### Finding the thickness of a film with (010) faces at which SiO2 (Pna2_1) reaches a target minimum direct gap

The question here is at which thickness of a film with (010) faces the minimum direct gap of SiO2 (Pna2_1) reaches 3.820 eV, within 0.010 eV, and we answer it with PBE calculations in the unnamed plane-wave code. What we have to work with is a fixed set of settings, namely 7.1, 10.7, 14.2 and 17.8 Å.

We start at 10.7 Å, which gives 3.735 eV. We're too low, and we need a second point to see the trend, so we run at 14.2 Å. The result is 3.788 eV.

We're heading in the right direction, just not far enough yet. Going on to 17.8 Å gives 3.818 eV. That is within the tolerance of the target, so the search stops here.